This search looked for a volume per atom of 9.2 Å³, within 0.7 Å³, among 13 crystals of three elements. The volume per atom was computed candidate by candidate with PBEsol in VASP 6.6.1. The mean atomic mass of each candidate was already known and is listed below.

| candidate | structure | mean atomic mass (u) |
|---|---|---|
| W3TeO12 | Amm2 | 54.4 |
| CoSnSb2 | R3m | 105.3 |
| CoCu2Ag | R-3m | 73.5 |
| LiZnN | half-Heusler | 28.8 |
| Ta2GeC | R-3m | 111.6 |
| Mg2HgO3 | P-3m1 | 49.5 |
| CrFeSi2 | P2_1 | 41.0 |
| Cs2SiS4 | C2/m | 60.3 |
| Ni2Cu2Rh | I4/mmm | 69.5 |
| AlWB3 | Cm | 48.7 |
| MgGa2O4 | Imma | 32.5 |
| BaMnF6 | R-3m | 38.3 |
| Fe4CoNi3 | P4mm | 57.3 |

Earlier data on crystals of three elements linked a higher mean atomic mass with a larger volume per atom in most cases. This relation, limited to crystals of three elements, directed the search.

Candidate 1, Cs2SiS4, gave a volume per atom of 30.8 Å³.

Too high. A lower mean atomic mass was sought, and MgGa2O4, at 32.5 u, gave 10.2 Å³.

A straight line through the last two results put the target at a mean atomic mass of about 31.2 u. Of the remaining candidates, LiZnN came nearest (28.8 u) and gave 9.6 Å³.

This was the crystal sought, and the search for 9.2 Å³ ended after three runs.